Searching films with (110) faces that contain selenium for a given ionisation energy

Among 10 films with (110) faces that contain selenium, we look for one with an ionisation energy of 6.64 eV, to within 0.08 eV. Each candidate is calculated in turn, with PBE0@PBE in GPAW. The structures used here had already been relaxed with PBEsol. Earlier calculations give us the band gap of every candidate, listed below.

| candidate | crystal structure | film | band gap (eV) |
|---|---|---|---|
| In2Se3(110) | Imm2 | 3.9 Å | 3.283 |
| ZnSe(110) | zinc blende | 12.0 Å | 3.463 |
| Zn2SeO(110) | – | 8 Å, O at the surface | 2.208 |
| CdSe(110) | zinc blende | 12.9 Å | 2.649 |
| Pb3SeS2(110) | I4/mmm | 6.0 Å | 2.626 |
| GaAgSe2(110) | I-42d | 4.2 Å | 3.922 |
| Pb3TeSe2(110) | I4/mmm | 6.2 Å | 2.060 |
| ZnSe2(110) | Pa-3 | 6.6 Å | 2.404 |
| Pb2SeS(110) | P4/mmm | 6.0 Å | 2.641 |
| MgCdSe2(110) | I-42d | 17.0 Å | 3.391 |

The choice is guided by earlier results for films with (110) faces that contain selenium, in which those with a larger band gap mostly have a higher ionisation energy.

The first candidate is Pb3SeS2(110), and its ionisation energy comes out as 5.03 eV.

The value is too low. Going to a larger band gap, the next candidate is GaAgSe2(110) at 3.922 eV, giving 7.08 eV.

Going by a straight line through the last two points, a band gap of about 3.644 eV should hit the target. The nearest candidate left is ZnSe(110) (3.463 eV), giving 6.75 eV.

A linear estimate from the last two results points to a band gap of roughly 3.310 eV. The closest remaining candidate is In2Se3(110), at 3.283 eV, which gives 6.67 eV.

That is within the tolerance, so the search is over.